Using PBEsol in ABINIT 10.8.3, we searched for the pressure giving a product of resistivity and mean free path of 9.20 ×10⁻¹⁶ Ω m² for Li (bcc), to within 0.04 ×10⁻¹⁶ Ω m². The search was limited to the settings for which runs were possible, namely 0, 0.5, 1 and 2 GPa.

Starting at 2 GPa, we obtained 8.70 ×10⁻¹⁶ Ω m². With the first run at one end of the range and its value too low, the remaining settings all lay on one side. We ran 0.5 GPa next and obtained 9.21 ×10⁻¹⁶ Ω m². That result lay close enough to the target of 9.20 ×10⁻¹⁶ Ω m², so no further runs were made.